Searching crystals of four elements for a target density

The target is a density of 5.14 g/cm³, within 0.30 g/cm³. There are 11 crystals of four elements to choose from. Candidates are calculated one by one, using PBEsol in Quantum ESPRESSO 7.5. No calculation is needed for the mean atomic mass. It is known for every candidate, as listed.

| candidate | mean atomic mass (u) |
|---|---|
| TaWMoN3 (R3) | 83.79 |
| ZrTiTa2Si4 (Pmm2) | 76.67 |
| SrCaTa2O6 (Amm2) | 58.56 |
| Hf2Si3GeN8 (Pm) | 44.71 |
| KPtS6I (P312) | 61.49 |
| Mn2NiPtSb2 (P-62m) | 101.19 |
| AlB4P4N (R3m) | 20.81 |
| Al2GaPN4 (I-42m) | 26.34 |
| Si6GeCO16 (P-4) | 21.21 |
| Ti3Al2Mo3C4 (P-3m1) | 44.45 |
| NaP2HO6 (R32) | 18.19 |

Earlier results for crystals of four elements show a trend. Those with a higher mean atomic mass mostly have a higher density. This guides the choice.

The first calculation is for Si6GeCO16. It gives a density of 2.62 g/cm³. This lies below the target. A higher mean atomic mass should help. Ti3Al2Mo3C4 is taken next, with a mean atomic mass of 44.45 u. The result is 6.12 g/cm³. The result is above the target. A crystal with a lower mean atomic mass is needed. Al2GaPN4 has a mean atomic mass of 26.34 u, and it gives 3.97 g/cm³. In all, three runs were made. None of them gave the wanted crystal. By the rule that guided the search, its mean atomic mass should be between 26.34 u and 44.45 u. No untried candidate has a mean atomic mass in that range. The closest value, 6.12 g/cm³, was found for Ti3Al2Mo3C4.